**Finding a wanted minimum direct gap among crystals that contain nitrogen**

We search 12 crystals that contain nitrogen for one with a minimum direct gap of 8.8 eV, within 0.1 eV. Each candidate is calculated in turn with PBE in ABINIT. The table below lists the volume per atom of each candidate, taken from earlier calculations.

| candidate | structure | volume per atom (Å³) |
|---|---|---|
| YAlGa4N6 | Cm | 12.50 |
| ScAl2GaN4 | Cm | 11.90 |
| Ca3BiN | Pm-3m | 23.66 |
| BN | zinc blende | 5.94 |
| Be2GaN2Cl | P-6m2 | 10.13 |
| GaAlN2 | P-4m2 | 11.22 |
| GaInN2 | Pmn2_1 | 13.79 |
| AlIn2N3 | Cmc2_1 | 14.00 |
| YSc2InN4 | P4mm | 12.80 |
| YScInN3 | P3m1 | 13.10 |
| Ga2InN3 | Imm2 | 13.10 |
| AlGa5N6 | P31m | 11.60 |

Earlier work on crystals that contain nitrogen shows that their minimum direct gaps mostly fall as their volumes per atom grow, so the volume per atom of a candidate is a fair guide to its minimum direct gap.

Our first choice is Ga2InN3, with a result of 0.6 eV.

Too low, so we pick a smaller volume per atom. For BN, with 5.94 Å³, we get 8.8 eV.

The search ends here, since this crystal is the one sought.